Target: a formation energy of -0.8243 eV/atom, within 0.0400 eV/atom. Candidates: 10 crystals that contain tungsten. Each is calculated in turn with PBE+D3(BJ), using GPAW 26.7.0. Known volumes per atom of the candidates, from earlier calculations:

```
candidate,structure,volume per atom (Å³)
TaNbW2SeS7,Pm,18.3
TaW3Se6S2,Pm,19.5
WSeS,P-6m2,18.5
WAsBr,Pm,20.3
Ta2WMoO11,R3m,15.7
W4Se3S5,Cm,18.2
WMoS4,Pmmn,17.3
W3SnSe3S5,P3m1,19.3
TaRe2WTe8,Pm,24.5
NbW3Se4S4,Pm,18.9
```

Earlier results for crystals that contain tungsten show that those with a larger volume per atom mostly have a higher formation energy. This guides the choice.

Starting with WMoS4, the calculation gives -0.9940 eV/atom. The value falls short of the target, so the choice moves to a larger volume per atom. W4Se3S5 (18.2 Å³) gives -0.8105 eV/atom. This matches the target of -0.8243 eV/atom, so this crystal is the one sought. The search ends after two runs.